Among 13 crystals of three elements, the one with a mean nearest-neighbour distance of 3.17 Å, within 0.04 Å, is sought. Candidates are calculated one after another with r2SCAN, using VASP. The table below lists each candidate together with its mean atomic mass, which is already known.

<table>
<tr><th>candidate</th><th>mean atomic mass (u)</th></tr>
<tr><td>GaPt6Pb (P4/mmm)</td><td>180.93</td></tr>
<tr><td>LiIn5Se8 (F-43m)</td><td>86.63</td></tr>
<tr><td>Ta2Nb3As5 (R-3m)</td><td>101.52</td></tr>
<tr><td>NaInSe2 (R-3m)</td><td>73.94</td></tr>
<tr><td>CsMgI3 (P6_3/mmc)</td><td>107.58</td></tr>
<tr><td>V3MoO8 (C2/m)</td><td>31.40</td></tr>
<tr><td>Sr2Cl2O (Cmmm)</td><td>52.43</td></tr>
<tr><td>HfRu2N3 (P-3m1)</td><td>70.44</td></tr>
<tr><td>Fe2Se3O9 (P6_3/m)</td><td>35.19</td></tr>
<tr><td>TiMoGe2 (P-6m2)</td><td>72.27</td></tr>
<tr><td>K2NiO2 (I4/mmm)</td><td>33.78</td></tr>
<tr><td>AlGa2Sb3 (Cm)</td><td>88.62</td></tr>
<tr><td>HfAlNi2 (Heusler)</td><td>80.71</td></tr>
</table>

Earlier results for crystals of three elements show that a higher mean atomic mass mostly goes with a larger mean nearest-neighbour distance. This tendency guided the choice of candidates.

K2NiO2 is calculated first and gives 2.10 Å. The result lies below the target, so CsMgI3, whose mean atomic mass is higher at 107.58 u, is calculated next. It yields 3.17 Å. Its value lies within the tolerance, and it is thus the crystal sought.